This search looks for the strain along [001] under uniaxial stress at which WMo3N4 (C2/m) reaches a uniaxial stress of 3.1 GPa, within 0.6 GPa. I ran the calculations with SevenNet-0 in SevenNet. Only the settings -2, -1, +1 and +2 % are open to me for calculations.

At -2 %, the first result was -6.5 GPa. The value so far is too low. Since more stretching needs more tensile stress, I moved to -1 %, which gave -2.9 GPa.

The linear estimate from the two latest runs is +0.7 %. Taking the nearest setting, +1 %, I obtained 2.8 GPa. The result lies within the tolerance of the target, so no further runs are needed.